# Screening crystals of space group F-43m for a specified net spin moment per atom

Which of 12 crystals of space group F-43m has a net spin moment per atom of 0.206 μB, to within 0.030 μB? To answer this, the net spin moment per atom is calculated with PBE in FLEUR for one candidate at a time. The density of states near the Fermi level of each candidate is known from earlier calculations and is listed below.

| candidate | DOS within 0.2 eV of the Fermi level (states/eV per atom) |
|---|---|
| AlCoNiIr | 0.747 |
| CoNi2Sn | 1.454 |
| MnAlCoSn | 0.625 |
| MnAlNiSn | 0.677 |
| MnInNiSn | 0.464 |
| TiNbCo4 | 1.468 |
| MnGaNiSn | 0.481 |
| AlCoAgIr | 1.092 |
| MnGaPtOs | 0.630 |
| MnNiGeSn | 0.874 |
| CoCuAgSn | 0.720 |
| VFeCoGe | 0.494 |

For crystals of space group F-43m, earlier results suggest that a higher density of states near the Fermi level usually accompanies a smaller net spin moment per atom, and the candidates are chosen with this in mind. For MnGaNiSn, the first candidate, the calculation yields 0.952 μB. Being too high, this value points to a crystal with a higher density of states near the Fermi level. AlCoAgIr, with 1.092 states/eV per atom, is calculated next and gives 0.315 μB. To lower the result, the search moves to a higher density of states near the Fermi level, selecting CoNi2Sn (1.454 states/eV per atom). The value obtained is 0.338 μB. With CoNi2Sn, the result moves away from the target, in contrast to what the rule of thumb suggests. Since the density of states near the Fermi level is clearly not decisive by itself, the search is continued. Since the value exceeds the target, the next candidate should have a higher density of states near the Fermi level. The choice falls on TiNbCo4 (1.468 states/eV per atom), which gives 0.228 μB. With this value, the crystal meets the target of 0.206 μB and the search is complete after four runs.